Using PBEsol in GPAW, I search for the strain along [010] under uniaxial stress at which the Fermi velocity of WMo (Imma) equals 7.141 ×10⁵ m/s, within 0.010 ×10⁵ m/s. The settings at which I am able to carry out runs are -2.4, -1.2, 0, +1.2 and +2.4 %.

The first run, at 0 %, gives 7.074 ×10⁵ m/s. That is too low, and a single run does not tell me which way to go, so I make a second run at +2.4 %. It gives 6.977 ×10⁵ m/s. If I draw a straight line through the last two results, it meets the target near -1.7 %. I run the closest available setting, -1.2 %, and obtain 7.139 ×10⁵ m/s. That is close enough to the target of 7.141 ×10⁵ m/s, and I stop after three runs.

The following table gives all of these runs in the order in which I made them.

```
strain (%)  mean Fermi velocity (×10⁵ m/s)
0                                    7.074
2.4                                  6.977
-1.2                                 7.139
```